## Selection of a crystal with a given density from crystals of two elements

Objective: identify which of 12 crystals of two elements has a density of 6.2 g/cm³, within 0.2 g/cm³. The density is calculated for one candidate at a time with PBE in the unnamed code. The following table gives the mean atomic mass of every candidate, which is available in advance.

| candidate | mean atomic mass (u) |
|---|---|
| Mg2C3 (Fmm2) | 17 |
| Al7C (Fm-3m) | 25 |
| HgTe (rock salt) | 164 |
| CsBe3 (Cu3Au type) | 40 |
| TiH4 (Im-3m) | 10 |
| BeS (P4/mmm) | 21 |
| SnO2 (fluorite) | 50 |
| CdSe (I-43m) | 96 |
| Ga3Sb (P-3m1) | 83 |
| Sc2Os (P4/nmm) | 93 |
| Mg2Se (F-43m) | 43 |
| PdCl4 (Cmmm) | 50 |

Earlier results for crystals of two elements show that those with a higher mean atomic mass mostly have a higher density. This guides the choice of candidates. For BeS, the first crystal calculated, the density comes out as 2.5 g/cm³. To raise the result, Sc2Os is chosen, whose mean atomic mass is higher (93 u). Its value is 7.7 g/cm³. A straight line through the last two results puts the target at a mean atomic mass of about 72 u. Of the remaining candidates, Ga3Sb (83 u) comes nearest. It gives 6.1 g/cm³. This crystal meets the criterion, which concludes the search.